We want to know the biaxial strain in the (001) plane for which the mean nearest-neighbour distance of Ta3NbWMo3 (Cmm2) comes to 2.755 Å within 0.001 Å. Calculations with PET-OMAD-S, carried out in UPET 0.3.1, will tell us. For this task, the runs have been set up at -0.5, 0, +0.5 and +1 % and at no other settings.

The first calculation, at 0 %, yields 2.750 Å. This is too low, and from a single run we cannot tell which way to go, so we make a second run at +1 %. It gives 2.738 Å. The linear estimate based on the last two runs is about -0.42 %. Since -0.5 % is the nearest setting we have, we run there and find 2.757 Å. The search ends without a match. The neighbouring settings -0.5 % and 0 % give results on either side of the target of 2.755 Å, but neither falls within the tolerance. The closer of the two is -0.5 %, with 2.757 Å, and a straight line between the two results would reach the target at about -0.36 %.

The runs discussed so far are summarised below, in the sequence in which they were performed.

```
strain (%)	mean nearest-neighbour distance (Å)
0	2.750
1	2.738
-0.5	2.757
```